The task is to find which of 15 crystals of space group P-43m that contain nitrogen comes to a maximum zone-centre phonon frequency without LO shift of 1158 cm⁻¹, allowing 8 cm⁻¹. The candidates are calculated with PBE in VASP 6.6.1, one at a time.

The table below lists the known mean atomic mass for each of the candidates.

\begin{tabular}{lr}
\hline
candidate & mean atomic mass (u) \\
\hline
Mg4ZrN4 & 27.16 \\
Mg4SnN4 & 30.22 \\
Sc3InN4 & 38.21 \\
In4AsN3 & 72.03 \\
GaIn3N4 & 58.78 \\
B4PN3 & 14.53 \\
Sc3GaN4 & 32.58 \\
Al4PN3 & 22.62 \\
Mg4HfN4 & 36.86 \\
In4PN3 & 66.53 \\
Y3GaN4 & 49.06 \\
Ga3InN4 & 47.50 \\
Ga4PN3 & 43.99 \\
ScIn3N4 & 55.68 \\
Al4P3N & 26.86 \\
\hline
\end{tabular}

Among crystals of space group P-43m that contain nitrogen, the maximum zone-centre phonon frequency without LO shift has mostly been found to decrease as the mean atomic mass becomes higher in earlier results, so this helped decide which candidate to try next. The first candidate is In4AsN3, and its maximum zone-centre phonon frequency without LO shift comes out as 445 cm⁻¹. The value is too low. The next choice is therefore B4PN3, which has a lower mean atomic mass of 14.53 u, and its result is 1153 cm⁻¹. This result is close enough to the target of 1158 cm⁻¹, so the search ends with this crystal after two runs.